At which thickness of a film with (001) faces does the density of states at the Fermi level of TaSi2 (I4/mmm) reach 0.33 states/eV per atom, within 0.01 states/eV per atom? We answered this with calculations using PBE in PySCF 2.15.1. All structures were relaxed with PBEsol before these calculations. The available runs are restricted to 4.1, 8.2, 12.3 and 16.3 Å, and intermediate settings were not computed.

We started at 4.1 Å, which gives 0.75 states/eV per atom.

With the first run at an extreme setting giving too high a value, there was only one way to go, and 12.3 Å was run next, giving 0.33 states/eV per atom.

The result falls within the tolerance, so no further runs are needed. In total the search took two runs.